Using PBE in VASP 6.6.1, we searched among 8 single layers for one whose ionisation energy is 5.132 eV, allowing a deviation of 0.100 eV, and calculated the candidates one by one. Previous calculations provide the band gap for all candidates, which are summarised in the table that follows.

```
candidate       band gap (eV)
WO2                      1.37
GaCuBr4                  0.44
Zn3GeTeSe2S              1.33
CdPO3                    1.35
Sn4Te3Se                 0.76
ZnGeCl6                  2.56
Zr2Hf2Te3Se3S2           0.18
Y2Se3                    2.09
```

Earlier results for single layers show that those with a larger band gap mostly also have a higher ionisation energy, and this was used to guide the choice of candidates.

We began with WO2 and obtained an ionisation energy of 6.391 eV. That was higher than wanted, so the search continued with GaCuBr4, which has a smaller band gap at 0.44 eV. Its result was 5.183 eV. This is the crystal that was sought, so the search ended here after two runs.